**Selecting among crystals that contain aluminium by band gap**

The question is which of 14 crystals that contain aluminium has a band gap of 4.83 eV, within 0.20 eV. The band gap is calculated with r2SCAN in VASP, for one candidate at a time. All structures had first been relaxed with PBEsol.

The table lists each candidate with its mean atomic mass, which is already known.

\begin{tabular}{lrr}
\hline
candidate & structure & mean atomic mass (u) \\
\hline
AlGa3P2N2 & P3m1 & 40.8 \\
ScAl7N8 & Cm & 21.6 \\
Li2AlGaO4 & Pc & 21.8 \\
Ti4AlSiC2 & Pm & 33.8 \\
Al3InN4 & P3m1 & 31.5 \\
Al4GaP5 & Cm & 33.3 \\
BaHfAl2O6 & R32 & 46.6 \\
Al4Ni3Pt & Cmmm & 59.9 \\
Ti4Ta2CrAlC4 & P-6m2 & 56.7 \\
YScAl2N4 & P2/m & 30.5 \\
MnAlBi2O6 & R3 & 59.6 \\
TiAl & P2/m & 37.4 \\
CsAlMo2O8 & P-3m1 & 40.0 \\
Al3P2N & C222 & 26.2 \\
\hline
\end{tabular}

Earlier results for crystals that contain aluminium show that those with a higher mean atomic mass mostly have a smaller band gap. This guides the choice.

Al3P2N is the first candidate. Its band gap is 0.41 eV.

The result is too low. The next candidate is ScAl7N8, with a lower mean atomic mass of 21.6 u. It gives 4.64 eV.

The value is close enough to 4.83 eV. This crystal is therefore the answer.